We search for the biaxial strain in the (10-10) plane at which the in-plane stress of Hf3TiAl2C2 (P3m1) reaches −2.79 GPa within 0.50 GPa, using r2SCAN calculations in VASP 6.6.1. The available settings are limited to -1.5, -0.75, +0.75 and +1.5 %.

The first run, at −1.5 %, gives −5.34 GPa.

So far the result is too low. From physics, more stretching needs more tensile stress. This points to −0.75 %, and the run gives −2.60 GPa. This lies within the tolerance of the target, and the search ends here.